## Selecting from crystals that contain aluminium by minimum direct gap

This entry identifies which of 10 crystals that contain aluminium has a minimum direct gap of 1.1 eV, within 0.1 eV. It calculates the minimum direct gap for one candidate at a time with r2SCAN in GPAW 26.7.0. The geometries rest on a prior relaxation with PBE, a different method from the one used for the values.

The following table lists the mean atomic mass of each candidate, which is already known.

\begin{tabular}{lr}
\hline
candidate & mean atomic mass (u) \\
\hline
Al5GaWO12 (P1) & 31 \\
AlB3N4 (P-43m) & 14 \\
AlGa3Sb4 (P3m1) & 90 \\
Al2GaInN4 (P3m1) & 37 \\
Al8Sb3As5 (Cm) & 60 \\
AlGaO3 (R-3) & 29 \\
YAlGaN3 (Imm2) & 38 \\
Al2GaBAs4 (Pm) & 54 \\
AlInSbP (Pmm2) & 74 \\
AlGa4P5 (I-4) & 46 \\
\hline
\end{tabular}

For crystals that contain aluminium, earlier results link a higher mean atomic mass to a smaller minimum direct gap in most cases. The choice of the next candidate follows this trend.

The first result, for AlB3N4, is 4.2 eV. Since the value lies above the target, the search picks Al8Sb3As5, whose mean atomic mass of 60 u is higher. It gives 1.1 eV. With this match, the search concludes after two runs.